We want the pressure at which ZnCuSn2O6 (R3) has a volume per atom of 11.57 Å³, to within 0.05 Å³, and we find it with MACE-MPA-0 calculations in MACE 0.3.16. Runs are possible at 0, 4, 8 and 16 GPa, and at no other settings.

A first calculation at 0 GPa yields 11.84 Å³. With the current value too high, we can use a simple physical fact. Pressure lowers the volume per atom. Following this, the search moves to 4 GPa and obtains 11.54 Å³. This is close enough to the target of 11.57 Å³, and the search stops.